For Sr2VO4 (I4/mmm), the density depends on the biaxial strain in the (100) plane. This search finds the biaxial strain in the (100) plane that gives a density of 5.309 g/cm³, within 0.005 g/cm³. The calculations are done with r2SCAN in VASP 6.6.1. Runs are possible only at the following settings: -1.5, -1, -0.5 and 0 %.

At 0 %, the first run gives 5.243 g/cm³.

The current value is too low. It is known that stretching a crystal usually lowers its density. The search therefore moves to -1 %, which gives 5.310 g/cm³.

The target of 5.309 g/cm³ is reached within the tolerance. The search stops after two runs.

Interpolation gives about -0.985 % as the setting for exactly 5.309 g/cm³.